We look for the share of S replaced by Se at which PtS2 (single layer) has a lattice parameter a of 3.571 Å, within 0.008 Å. The runs use SevenNet-l3i5 in SevenNet 0.13.0. We can only run the calculations at 0, 37.5, 62.5, 75 and 100 %.

A first calculation at 37.5 % returns 3.631 Å. That is too high. We need a second point to see the trend and choose 62.5 %. The result is 3.671 Å. From the last two runs, a straight line hits the target at roughly 0 %. At 0 %, the closest setting, the result is 3.573 Å. This is within the tolerance, so the search ends.